# Share of In replaced by Al required for a specified lattice parameter a in In6SbAs3P2 (Cm)

This memo records a search for the share of In replaced by Al at which In6SbAs3P2 (Cm) has a lattice parameter a of 17.912 Å, within 0.060 Å, using PBEsol in VASP 6.6.1. Runs are available only at the following settings: 0, 16.7, 66.7, 83.3 and 100 %.

The first run, at 83.3 %, gives 17.698 Å. Too low. To establish the direction, the next run is at 66.7 %, which gives 17.932 Å. The target of 17.912 Å is met within tolerance, and the search stops here. Interpolation between the runs puts exactly 17.912 Å at about 68.1 %.